Choosing the biaxial strain in the (001) plane at which Si2GeN4 (Cc) attains a required in-plane stress

For Si2GeN4 (Cc), which biaxial strain in the (001) plane gives an in-plane stress of 6.51 GPa, within 0.70 GPa? We answer this with calculations in tblite, using GFN1-xTB. Only the settings -2, -1, +1 and +2 % are available for calculation.

A first calculation at -2 % yields -7.34 GPa. The current value is too low. It is known that more stretching needs more tensile stress, so the appropriate next step is +1 %, for which the value is 3.39 GPa. A straight line through the last two runs reaches the target at about +1.9 %. The nearest available setting is +2 %, which gives 6.58 GPa. That is close enough to the target to count, and the search ends here.